Which of 14 crystals that contain arsenic has a band gap of 0.73 eV, within 0.07 eV? To find out, we calculate the band gap with r2SCAN in GPAW, one candidate at a time. Keep in mind that a different method, LDA, was used to relax the crystal structures before these calculations were done.

Here are the candidates with their mean atomic mass, which is known in advance.

| candidate | structure | mean atomic mass (u) |
|---|---|---|
| Al4AsP3 | Amm2 | 34.5 |
| InBAs2 | R3m | 68.9 |
| Ga2AsP | R3m | 61.3 |
| GaAlAs2 | Cm | 61.6 |
| CaBe2As2 | P-3m1 | 41.6 |
| CsZnBAsPO8 | P1 | 34.1 |
| GaInBiAs | P3m1 | 117.1 |
| Ga5InBi3As3 | P3m1 | 109.6 |
| Al2BiAs | R3m | 84.5 |
| Al3AsPN | P3m1 | 33.5 |
| Al2Ga3As3P2 | Cm | 55.0 |
| Ga5InSb3As3 | P3m1 | 87.8 |
| PdAsP | Cc | 70.8 |
| Ga3AsP2 | I-4m2 | 57.7 |

A useful guide here comes from earlier results for crystals that contain arsenic. In these, a higher mean atomic mass is mostly found together with a smaller band gap, and we chose candidates accordingly.

1. The first candidate is Ga3AsP2, and its band gap comes out as 1.71 eV.
2. That lies above the target, so we move to PdAsP, which has a higher mean atomic mass of 70.8 u. The calculation gives 0.69 eV.

That matches the target of 0.73 eV, and so this crystal is the one sought. The search took two runs in total.